Search over biaxial strain in the (001) plane for a target strain normal to the plane of NaAg3I4 (P-43m)

At which biaxial strain in the (001) plane does the strain normal to the plane of NaAg3I4 (P-43m) reach 1.6 %, within 0.2 %? This is determined by calculations with GFN1-xTB in tblite. Calculations can be carried out at -1.5, -0.75, +0.75 and +1.5 % and at no other settings.

The search begins at +1.5 %, which gives −2.3 %. The value so far is too low. Since a crystal that is stretched in a plane usually gets thinner across it, the next setting was taken on the side this indicates: +0.75 %, which gave −1.1 %. The last two runs, joined by a straight line, put the target near −0.94 %. At −0.75 %, the nearest available setting, 1.2 % is obtained. Since the last step fell short, the setting is moved on to −1.5 %, which gives 2.3 %. The search ends without a match. −1.5 % and −0.75 % are adjacent settings whose results bracket the target of 1.6 %, yet both fall outside the tolerance. −0.75 % comes closest, at 1.2 %. Linear interpolation between them gives about −1.02 % for the target.

All runs are collected below in the order performed.

```
strain (%)  normal strain (%)
1.5                      −2.3
0.75                     −1.1
−0.75                     1.2
−1.5                      2.3
```